Share of O replaced by N required for a given lattice parameter b of TiGeO4 (Cmmm)

This section determines the share of O replaced by N for which the lattice parameter b of TiGeO4 (Cmmm) is 6.5889 Å within 0.0080 Å. All runs use r2SCAN in VASP. Runs are available at 0, 6.25, 12.5 and 25 % and at no intermediate or further settings.

The first calculation is done at 12.5 % and gives 6.5218 Å. Because the value is too low and one point does not give the direction, the next run is at 0 %. The result is 6.4251 Å.

A linear estimate based on the last two runs gives 21.2 %. This is rounded to the nearest available setting, 25 %, which gives 6.5894 Å. Since this is close enough to 6.5889 Å, the search is complete.